# Picking out one of the crystals that contain germanium with a given longitudinal speed of sound

We have 11 crystals that contain germanium and want the one whose longitudinal speed of sound is 6.15 km/s, within 0.20 km/s. Each candidate gets its own MACE-MPA-0 calculation in MACE, one after another.

Earlier calculations provide the volume per atom for all of the candidates, collected in this table:

| candidate | structure | volume per atom (Å³) |
|---|---|---|
| Co3Pd3Si2Ge | P-6 | 12.933 |
| Ge3SnTe4 | C2/m | 28.401 |
| ZnGeCl6 | R-3 | 23.457 |
| Zr2Pt2Si3Ge | Pmm2 | 16.919 |
| ZrGeO4 | P4/nbm | 10.738 |
| Mn3Fe3GeSn | P-6m2 | 12.990 |
| NbW2Si5Ge | Cm | 14.090 |
| ZnCdGe2O4 | Cm | 16.055 |
| LaSi2Ge2 | P-3m1 | 21.841 |
| Zr2Hf2GeO10 | R-3m | 10.797 |
| Ni3Ge | Cu3Au type | 11.435 |

What guides the choice is a trend in earlier results for crystals that contain germanium: where the volume per atom is larger, the longitudinal speed of sound is mostly lower. First up is Ni3Ge, which gives 5.77 km/s. The value is too low. The next choice is therefore ZrGeO4, which has a smaller volume per atom of 10.738 Å³, and its result is 7.31 km/s. The value lies above the target. A crystal with a larger volume per atom should help, so Zr2Hf2GeO10 (10.797 Å³) is next, giving 6.66 km/s. So here is where the search ends up. Going by the results so far and the rule we used to steer it, the crystal we want should have its volume per atom somewhere between 10.797 Å³ and 11.435 Å³, but none of the untried candidates falls in that window. After three runs, the closest we got was the value of Ni3Ge, at 5.77 km/s.